**Computational search for a given maximum zone-centre phonon frequency without LO shift in crystals of space group P3m1**

From a set of 15 crystals of space group P3m1, a crystal with a maximum zone-centre phonon frequency without LO shift of 841 cm⁻¹, within 20 cm⁻¹, is to be found by successive SevenNet-l3i5 calculations with SevenNet.

The mean atomic mass of each candidate, known beforehand, is listed below.

\begin{tabular}{lr}
\hline
candidate & mean atomic mass (u) \\
\hline
Al6As5P & 47 \\
TiCr4CN4 & 32 \\
Ge3Pb & 106 \\
K2Pb2CS & 89 \\
Hg4TeSe3 & 146 \\
Y2Sc3GaN6 & 39 \\
Mo2GeSn & 96 \\
CdGeN2 & 53 \\
ZnCd2CuO4 & 52 \\
MgZnCdS3 & 50 \\
SiSn3O8 & 43 \\
YbMg2BiSb & 110 \\
AlAuSe2 & 95 \\
Si3Sn4C & 71 \\
NbVSi3C5 & 29 \\
\hline
\end{tabular}

Earlier results for crystals of space group P3m1 show that a higher mean atomic mass mostly goes with a lower maximum zone-centre phonon frequency without LO shift, and this trend is used to guide the choice of candidates.

ZnCd2CuO4 is calculated first and gives 517 cm⁻¹.

A lower mean atomic mass is sought next because the value is too low, and TiCr4CN4, with a mean atomic mass of 32 u, gives 813 cm⁻¹.

Taking a straight line through the preceding two results, a mean atomic mass near 30 u is predicted. Among the remaining crystals, NbVSi3C5 (29 u) is nearest and yields 830 cm⁻¹.

This crystal is therefore the one sought, and the search was ended after three runs.